I search 9 crystals of space group P-3m1 for an effective hole mass of 0.35 mₑ, allowing 0.06 mₑ. One candidate at a time, I compute the effective hole mass with r2SCAN in GPAW.

The table below shows the band gap for every candidate, taken from earlier calculations.

```
candidate   band gap (eV)
CsLi3S2             3.082
SnPb2Te2Se          0.523
KAgBr2              2.848
CaCd2As2            0.750
Y2O3                4.697
Nb2SnO6             1.284
Zr2As2S             0.726
Ba2SrSn3O9          1.751
CdPb2Te3            0.313
```

Earlier results for crystals of space group P-3m1 show that those with a larger band gap mostly have a larger effective hole mass. I use this to choose the next candidate.

First I calculate SnPb2Te2Se: 0.10 mₑ. The result is below the target. Next I try CaCd2As2, whose band gap is larger (0.750 eV), and obtain 0.14 mₑ. To bring the value up I need a larger band gap, so I calculate Nb2SnO6 (1.284 eV) and find 1.61 mₑ. After three runs, the results and the rule that guided the search place the wanted crystal at a band gap between 0.750 eV and 1.284 eV. None of the candidates I have not yet tried has a band gap in that range, so the search ends without a match. The closest result I obtained was that of CaCd2As2, at 0.14 mₑ.